## Selecting from crystals that contain fluorine a crystal of given band gap

Among 13 crystals that contain fluorine, we seek one whose band gap is 7.0 eV within 0.2 eV, calculating candidates one by one with PBE0@PBE in GPAW 26.7.0. The crystal structures had previously been relaxed with PBEsol.

For each candidate, the mean atomic mass is available beforehand, as shown below.

\begin{tabular}{lrr}
\hline
candidate & structure & mean atomic mass (u) \\
\hline
YTaPb2F12 & C222 & 57.0 \\
GaInTl2F6 & Fm-3m & 70.7 \\
YF3 & P-3m1 & 36.5 \\
MgCdHF3 & Cmcm & 32.5 \\
CdPtF6 & R-3 & 52.7 \\
Ba2YTaF12 & C222 & 48.3 \\
RbF & rock salt & 52.2 \\
KNa3F4 & Pm-3m & 23.0 \\
CsNa3F4 & Pm-3m & 34.7 \\
MgF2 & rutile & 20.8 \\
MgF2 & fluorite & 20.8 \\
SnF2 & rutile & 52.2 \\
CsBiF4 & R-3m & 69.6 \\
\hline
\end{tabular}

In earlier results for crystals that contain fluorine, the mean atomic masses and band gaps have mostly moved in opposite directions, a higher mean atomic mass usually meaning a smaller band gap. The selection follows this pattern.

1. For YF3, the first crystal calculated, the band gap is 10.7 eV.
2. As the result exceeds the target, the next candidate should have a higher mean atomic mass. CsBiF4, with 69.6 u, yields 6.9 eV.

This crystal therefore meets the requirement, and the search is complete.